This search looks for the thickness of a film with (11-20) faces that brings the mean nearest-neighbour distance of NaSnN (P6_3mc) to 2.1495 Å, to within 0.0008 Å, using PBEsol in VASP 6.6.1. Because runs can only be performed at 5, 6.6, 8.3 and 10 Å, the question comes down to choosing among these settings.

The search begins at 10 Å, where the result is 2.1925 Å. The search began at the edge of the range, where the result turned out too high. That narrowed the options to settings on one side only, and the following run, with 6.6 Å, gives 2.1513 Å.

The direction was right and the distance too short. Going on to 5 Å gives 2.1494 Å. With that, the target of 2.1495 Å is met within the tolerance, and three runs turned out to be enough.

Here is the full set of runs, in the order in which they were performed.

```
thickness (Å)	mean nearest-neighbour distance (Å)
10	2.1925
6.6	2.1513
5	2.1494
```